For Ba2TiSnO6 (P4/mmm), the density depends on pressure. The aim is a value of 6.81 g/cm³, within 0.01 g/cm³. The calculations are done with MS2 in VASP. The settings at which a calculation may be performed are restricted to 0, 2, 4 and 6 GPa.

A first calculation at 0 GPa gives 6.66 g/cm³. So far the result was too low. It is known that pressure raises the density. That pointed to 2 GPa as the next setting. The run gave 6.73 g/cm³. A linear estimate puts the target near 4.3 GPa. The nearest setting available is 4 GPa. There the result is 6.81 g/cm³. The target is 6.81 g/cm³, and this is within the tolerance. We stop here.